Among 15 crystals of space group P2/m that contain nitrogen, we seek one whose band gap equals 1.43 eV within 0.06 eV, evaluating the candidates one after another with PBE in Quantum ESPRESSO 7.5.

For each candidate, the mean atomic mass is already available, as shown in the following table.

| candidate | mean atomic mass (u) |
|---|---|
| Hf2TiCrN4 | 64.11 |
| ZrMo3N4 | 54.39 |
| ScAl2GaN4 | 28.08 |
| Zr2HfTiN4 | 58.10 |
| YSc2AlN4 | 32.73 |
| Sc6AlInN8 | 32.72 |
| Y2ScAlN4 | 38.22 |
| ZrHfCr2N4 | 53.72 |
| Sc2AlInN4 | 35.97 |
| TiNbN2 | 42.20 |
| Li5NCl2 | 14.95 |
| Sc5GaN6 | 31.55 |
| Al3WN4 | 40.10 |
| WMo3N4 | 65.96 |
| Sc2GaInN4 | 41.31 |

Earlier results for crystals of space group P2/m that contain nitrogen show that those with a higher mean atomic mass mostly have a smaller band gap, and this guided the choice of candidates.

The first calculation, for Li5NCl2, yields 2.01 eV.

The value exceeds the target, so the next candidate has a higher mean atomic mass. This is ScAl2GaN4, with 28.08 u, and it gives 1.47 eV.

This crystal therefore meets the target of 1.43 eV, which completes the search after two runs.